Among 11 crystals that contain tin, one with a mean nearest-neighbour distance of 2.146 Å (tolerance 0.030 Å) is sought. Each candidate is calculated separately, PBE+D3 in CP2K.

The mean atomic mass is already known for every candidate:

\begin{tabular}{lrr}
\hline
candidate & structure & mean atomic mass (u) \\
\hline
Ge2Sn & Imm2 & 87.99 \\
ZnSn3O4 & Pmm2 & 60.69 \\
SnO2 & P3\_221 & 50.24 \\
SnO2 & P4\_2/mnm & 50.24 \\
CdSnO2 & P4/nmm & 65.78 \\
Li2Ag2Sn2SbAs3 & Fmm2 & 81.36 \\
CaZnSn2O4 & I4mm & 50.86 \\
Cs2GeSnCl6 & P4/mmm & 66.99 \\
In2GeSnO6 & R3 & 51.70 \\
SnO2 & P6\_3mc & 50.24 \\
SnCO4 & P2\_1 & 32.45 \\
\hline
\end{tabular}

The choice of candidates follows a trend seen earlier for crystals that contain tin. Those with a higher mean atomic mass mostly have a larger mean nearest-neighbour distance.

The search starts at In2GeSnO6, which gives a mean nearest-neighbour distance of 2.031 Å.

Too low. ZnSn3O4, whose mean atomic mass is 60.69 u, is higher in mean atomic mass and gives 2.139 Å.

This crystal is the one that was looked for, and the search ends.